## The density of crystals that contain oxygen and the search for a wanted value

This section follows a search among 10 crystals that contain oxygen for a density of 1.8 g/cm³, within 0.1 g/cm³, in which the candidates are calculated one at a time with SevenNet-0+D3(BJ) in SevenNet 0.13.0. The mean atomic mass is already known for every candidate and is listed in the table below.

```
candidate	mean atomic mass (u)
Ca2ScNbO6 (P4/mmm)	31.40
ZrSiO4 (I4_1/a)	30.55
CO2 (Pnma)	14.67
Li6PBrO5 (F-43m)	17.89
CdAgHCO3 (P-6m2)	40.19
NaNbSb2O6 (P4mm)	45.54
GeO2 (rutile)	34.88
MgZn5O6 (C2)	37.27
Sc3BiO6 (R3)	43.98
Ca6SiGeO2 (Imm2)	37.32
```

Earlier results for crystals that contain oxygen show that those with a higher mean atomic mass mostly have a higher density as well, and this guides the choice among the candidates.

For the first candidate, Ca6SiGeO2, the density is found to be 3.0 g/cm³. Since the result exceeds the target, we turn to a lower mean atomic mass and take ZrSiO4, with 30.55 u, which gives 5.1 g/cm³. The result for ZrSiO4 departs from the target, against the rule of thumb, which makes clear that the mean atomic mass is not all that counts. The search proceeds nonetheless. To bring the result down, a crystal with a lower mean atomic mass is chosen, namely CO2 at 14.67 u, and it yields 1.8 g/cm³. The value lies within the tolerance, so this is the crystal the search was meant to find.